The question was which pressure brings the minimum direct gap of H12C20S (P-1) to 0.948 eV, give or take 0.020 eV. I answered it with MN12-SX runs in VASP 6.6.1. The structures were relaxed first, with rVV10. These calculations used them as they were. Keep in mind that the settings are limited to 0, 1, 2 and 3 GPa.

At 2 GPa, the result was 1.034 eV. The value was too high. With one point I didn't know the direction, so I tried 0 GPa. That gave 1.255 eV. A linear estimate from the last two runs puts the target near 2.8 GPa. I used 3 GPa, the closest setting available. The result was 0.952 eV. This lies within the tolerance of the target. The search took three runs.

For reference, this is the full list of runs in the order they were done.

```
pressure (GPa)	minimum direct gap (eV)
2	1.034
0	1.255
3	0.952
```